**A target volume per atom among crystals that contain lithium**

The search covers 14 crystals that contain lithium and seeks a volume per atom of 7.8 Å³, within 0.5 Å³. The volume per atom of each candidate is calculated separately with MACE-MPA-0+D3(BJ) in MACE. For all candidates, the mean atomic mass is already available, as listed below.

| candidate | mean atomic mass (u) |
|---|---|
| LiNb2AgO6 (R3) | 39.66 |
| Li3PO4 (Pnma) | 14.47 |
| Li2HfTeO6 (R3) | 41.60 |
| LiHO (R3m) | 7.98 |
| KLiBi2O6 (R32) | 56.00 |
| NaLiO (P4/nmm) | 15.31 |
| CaLiGeHO4 (P2_1) | 23.08 |
| Li2PtH4 (I4/mmm) | 30.43 |
| LiAlO2 (I4_1/amd) | 16.48 |
| Li2SnS3 (Cmc2_1) | 38.13 |
| LiIn2AuSe4 (I-4) | 93.68 |
| NaCa2LiSi2H2O8 (P1) | 18.52 |
| NaLiY2S4 (C2/m) | 42.00 |
| BaLiTiNbO6 (F-43m) | 38.10 |

Among crystals that contain lithium, a higher mean atomic mass mostly goes with a larger volume per atom, according to earlier results. The search makes use of this. First, NaLiO is calculated, giving a volume per atom of 9.8 Å³. Too high a value calls for a lower mean atomic mass, so LiHO (7.98 u) follows. It gives 7.8 Å³. This is the crystal that was looked for, and the search ends.